The question addressed here is at which pressure the mean nearest-neighbour distance of BaS (rock salt) reaches 3.14 Å, within 0.01 Å, and it is answered by rSCAN calculations in GPAW. Calculations are available only at 0, 2, 4 and 6 GPa, so the answer can be given only in terms of these settings.

A first calculation at 0 GPa gives a value of 3.22 Å. The present value is too high. Given that pressure usually brings the atoms closer together, the appropriate step is towards 2 GPa, and the run at that setting returned 3.17 Å. A linear estimate from the two latest runs gives about 3.2 GPa for the target, and the nearest available setting, 4 GPa, produces 3.14 Å. Since this agrees with the target of 3.14 Å within the tolerance, no further runs are needed.